**Effect of strain along [001] under uniaxial stress on the uniaxial stress of SnPbO2 (P4mm)**

The target is a uniaxial stress of -0.50 GPa for SnPbO2 (P4mm), within 0.05 GPa. To find the strain along [001] under uniaxial stress that gives it, runs with PBE+D3 in CP2K were made. For this search, the permitted settings are -2, -1, +1 and +2 % and no others.

A first run at -1 % results in -0.25 GPa.

Because more stretching needs more tensile stress, a value that is too high calls for a move toward -2 %. The run there gives -0.51 GPa.

The target of -0.50 GPa is met within the tolerance, and no further runs are needed.

By interpolation, the value of exactly -0.50 GPa corresponds to about -1.96 %.